**InB3As2N2 (R3m): choosing the pressure to reach a target density**

Using PBEsol in VASP 6.6.1, we look for the pressure at which the density of InB3As2N2 (R3m) equals 5.555 g/cm³ to within 0.030 g/cm³. Only the settings 0, 4, 8, 12 and 16 GPa can be computed, and the search is restricted to these values.

The search begins at 4 GPa, with a result of 5.641 g/cm³. The result so far is too high, and pressure raises the density. On that basis the search continues with 0 GPa, which returns 5.494 g/cm³. Between the neighbouring settings 0 GPa and 4 GPa the result crosses the target of 5.555 g/cm³, but neither run is within the tolerance. We therefore report the closer one, 0 GPa, with 5.494 g/cm³. A straight line through the two results suggests the target lies at about 1.7 GPa.